Using Quantum ESPRESSO 7.5 with PBEsol, a series of runs for B2SbAs (P-4m2) was made to locate the biaxial strain in the (001) plane that gives a bulk modulus of 110.90 GPa to within 1.00 GPa. Runs are restricted to 0, +1.2, +2.4 and +3.6 %.

Starting at 0 %, the calculation yields 119.62 GPa.

The first run was made at one end of the available range, and its result was too high. Only settings on one side of it therefore remain, and the next run uses +1.2 %, which gives 111.22 GPa.

At +1.2 %, the value of 111.22 GPa agrees with 110.90 GPa within the tolerance.